For CdAg2SiS4 (I-42m), the thickness of a film with (100) faces that brings the mean nearest-neighbour distance to 2.2395 Å within 0.0009 Å was sought through calculations with r2SCAN in the unnamed code. Results can be obtained at 5.5, 8.3, 11 and 13.8 Å, and at no other settings.

The search was begun at 8.3 Å, where 2.2447 Å was obtained.
As the value was too high and the direction of change was not yet known, a second run was made at 13.8 Å. It gave 2.2578 Å.
The direction proved wrong, and a run on the opposite side at 5.5 Å gave 2.2401 Å.
This lies within the tolerance, and the search was ended after three runs.

In the following table, each run is listed in the order of its execution.

| thickness (Å) | mean nearest-neighbour distance (Å) |
|---|---|
| 8.3 | 2.2447 |
| 13.8 | 2.2578 |
| 5.5 | 2.2401 |